At which biaxial strain in the (001) plane does the volume per atom of ZrTiGe (Cmcm) reach 19.027 Å³? A deviation of 0.060 Å³ is allowed. The runs use PET-MAD-S 1.6 in UPET 0.3.1. The settings at which a calculation may be performed are restricted to -2.4, -1.2, 0, +1.2 and +2.4 %.

A first calculation at 0 % gives 18.462 Å³. So far the result was too low. It is known that stretching a crystal usually gives it more volume. That pointed to +1.2 % as the next setting. The run gave 18.738 Å³. The last two runs give a straight line. That line hits the target at roughly +2.5 %. So the next run is at +2.4 %. It yields 19.020 Å³. This is within the tolerance. The search ends here.

The table shows each run in turn. The first row is the first run made.

```
strain (%),volume per atom (Å³)
0,18.462
1.2,18.738
2.4,19.020
```